The aim is to determine at which pressure the mean nearest-neighbour distance of MgGeAs2 (I-42d) reaches 2.4303 Å, within 0.0030 Å. This is addressed with calculations at the r2SCAN level in the unnamed plane-wave code. Calculations are available only at 0, 1.5, 3 and 4.5 GPa.

Starting at 3 GPa, the calculation gives 2.4469 Å.

Because pressure usually brings the atoms closer together, a value that is too high points to 4.5 GPa as the next setting. This run gives 2.4316 Å. The value is thus close enough to the target of 2.4303 Å, and the search concludes.